Which biaxial strain in the (001) plane gives Y2Hf2O7 (Fd-3m) a band gap of 2.87 eV, within 0.02 eV? Runs with PBEsol in VASP settle this. We may carry out runs at -3, -2, -1 and 0 % and at no intermediate or additional settings.

At 0 % the result is 3.16 eV. The first run, at the outermost setting, gave a value that is too high. With that, the search can only move in one direction. Next comes -2 %, with a result of 2.97 eV. A straight line through the two latest results meets the target near -3.1 %, so the next run is at -3 %: 2.86 eV. This is within the tolerance of the target, so the search ends here.